Which of the crystals that contain palladium came closest to the wanted shear modulus

Which of 12 crystals that contain palladium had a shear modulus of 27 GPa, within 2 GPa? To find out, we calculated the shear modulus of one candidate at a time, using SevenNet-l3i5 in SevenNet. We began by looking up the formation energy of each candidate, which earlier calculations had already provided. These values are collected here.

| candidate | structure | formation energy (eV/atom) |
|---|---|---|
| MnFeNiPd | Pmmm | -0.047 |
| Ni5Pd2Pt | P4/mmm | 0.001 |
| Pd2Pt2GeSn | Pmmm | -0.411 |
| MnCoNi3Pd3 | Pmm2 | -0.040 |
| MnFeCo2Ni2Pd2 | Pmmm | 0.026 |
| ZrPd6Mo | Pmm2 | -0.396 |
| Pd4SiGe | Pmc2_1 | -0.609 |
| TiPd3 | Cu3Au type | -0.642 |
| PdPtIr2Si4 | Pm | -0.661 |
| MnCoNiPd | Pmmm | -0.019 |
| NiPdPt2Ge4 | P2_1 | -0.443 |
| MnCoPd3Pt3 | P-4m2 | -0.177 |

Our choice was guided by earlier results for crystals that contain palladium. In those, a higher formation energy had mostly come with a higher shear modulus.

1. The search started with Pd4SiGe. The calculation gave 24 GPa.
2. This was too low, so next we chose a crystal with a higher formation energy: NiPdPt2Ge4, whose formation energy is -0.443 eV/atom. It gave 28 GPa.

We found our crystal: NiPdPt2Ge4, with 28 GPa. In total we made two runs.